## Matching a target elastic constant C44 within a set of crystals of space group I-4m2 that contain nitrogen

Among 13 crystals of space group I-4m2 that contain nitrogen, we look for one whose elastic constant C44 comes to 162 GPa, with a tolerance of 5 GPa. We compute the elastic constant C44 candidate by candidate, using PET-OMat-S in UPET.

From earlier calculations, I already know the volume per atom of every candidate:

| candidate | volume per atom (Å³) |
|---|---|
| AlGa2As2N | 19.071 |
| Al2InAsN2 | 15.985 |
| Ta4CN2 | 12.133 |
| Al3PN2 | 13.418 |
| B3PN2 | 7.683 |
| Ga3As2N | 19.135 |
| Hf4CN2 | 13.566 |
| In5As4N | 26.354 |
| In5As2N3 | 20.788 |
| ScAl2N3 | 11.914 |
| Ga2InSbN2 | 18.447 |
| Ti2Ru2CN | 11.869 |
| Ga3B2N5 | 9.174 |

The choice follows a trend from earlier results. In crystals of space group I-4m2 that contain nitrogen, the elastic constant C44 is mostly lower when the volume per atom is larger. We start with Ta4CN2, whose elastic constant C44 comes out at 156 GPa. Since the last value is too low, the next candidate is Ti2Ru2CN, with a smaller volume per atom of 11.869 Å³. We obtain 54 GPa. The rule of thumb fails for Ti2Ru2CN, whose result lies further from the target. Clearly the volume per atom does not tell the whole story, and the search goes on. To raise the result, we look for a crystal with a smaller volume per atom. B3PN2, at 7.683 Å³, gives 235 GPa. A straight line through the last two results places the target at a volume per atom of about 9.371 Å³. Of the remaining candidates, Ga3B2N5 comes closest (9.174 Å³), and it gives 161 GPa. The result falls within the tolerance, so this is the crystal the search is after.